To find the crystal among 11 crystals that contain aluminium whose effective hole mass is 0.63 mₑ, within 0.06 mₑ, the candidates were calculated one by one with FLEUR at the WC level. These calculations start from crystal structures which had been relaxed with PBEsol beforehand.

The table below gives the band gap for each candidate, taken from earlier calculations.

\begin{tabular}{lr}
\hline
candidate & band gap (eV) \\
\hline
InAlN2 (R3m) & 0.8 \\
Al3Sb2As (P3m1) & 0.4 \\
AlH3 (R-3c) & 2.4 \\
Sc2AlInN4 (R-3m) & 1.3 \\
YAlN2 (R-3m) & 0.6 \\
ScAlN2 (P-4m2) & 2.1 \\
Al2GaP2N (Imm2) & 0.8 \\
Al5As3P2 (R3m) & 1.2 \\
Sc2AlN3 (Imm2) & 2.3 \\
AlGaB2N4 (Amm2) & 3.0 \\
AlInO3 (Imma) & 1.9 \\
\hline
\end{tabular}

Since earlier results for crystals that contain aluminium show that a larger band gap generally comes with a larger effective hole mass, this was used as a guide in the search. The first calculation was done for AlInO3, and the result is 1.67 mₑ. As this is too high, a crystal with a smaller band gap was needed, so YAlN2 (band gap of 0.6 eV) came next and gave 0.45 mₑ. The result is too low, which points to a larger band gap. The next candidate is therefore InAlN2, with a band gap of 0.8 eV, and it gives 0.34 mₑ. This does not fit the rule of thumb, since the result for InAlN2 is further from the target, which means that more than the band gap is involved, and the search continues. Because the last result is too low, Al5As3P2 was taken next, as its band gap of 1.2 eV is larger, and the calculation gives 0.30 mₑ. Contrary to the rule of thumb, the result for Al5As3P2 went away from the target, showing that the band gap is not all that counts, and so the search carries on. Because the last result is too low, Sc2AlInN4 was taken next, as its band gap of 1.3 eV is larger, and the calculation gives 0.63 mₑ. This meets the target of 0.63 mₑ within the tolerance, so the search ends with this crystal after five runs.